A screen of crystals that contain fluorine by band gap

We looked among 11 crystals that contain fluorine for one whose band gap came to 7.60 eV, within 0.30 eV, calculating one candidate after another with r2SCAN+rVV10 in the unnamed plane-wave code.

Below are the candidates together with their formation energy, as found in earlier calculations.

| candidate | structure | formation energy (eV/atom) |
|---|---|---|
| Sr2Ti2P2OF2 | I4/mmm | −2.6849 |
| Lu2Cl3F3 | P-6m2 | −3.0563 |
| GeSnF4 | P2_1 | −2.3263 |
| NaMgF3 | cubic perovskite | −3.4929 |
| HfGaN2F | P-6m2 | −1.4293 |
| PTeH2C8F3 | P-1 | −0.2572 |
| ZnPbF4 | Cmc2_1 | −2.6060 |
| BaF2 | Pnma | −4.2171 |
| ScNbSn2F6 | Amm2 | −2.4934 |
| PbH22C16Br6N2F2 | P-1 | −0.3494 |
| GeSnPb2F8 | P4mm | −2.4655 |

Previous calculations on crystals that contain fluorine had shown a tendency for the band gap to be smaller when the formation energy was higher. That tendency guided which candidate came next. PTeH2C8F3 was calculated first. Its band gap came to 1.23 eV. The result fell short, so a crystal with a lower formation energy came next. NaMgF3, at −3.4929 eV/atom, gave 7.03 eV. A linear estimate from the last two results pointed to a formation energy of roughly −3.8109 eV/atom. The closest candidate left was BaF2 (−4.2171 eV/atom), which gave 7.72 eV. The match was close enough to 7.60 eV, and the search among the crystals ended with this one.